The aim is to find the pressure at which the band gap of BAs (zinc blende) reaches 1.150 eV, within 0.010 eV. This is determined by a series of GFN1-xTB calculations in tblite. Within this study, a crystal can be evaluated at 0, 4, 8, 12 and 16 GPa only.

The search begins at 0 GPa, where the result is 1.251 eV. The first run used the extreme setting, and the value it gave is too high. Only settings on one side of the range remain, so 8 GPa is tried next. It gives 1.146 eV. With this result inside the tolerance, the search is complete after two runs.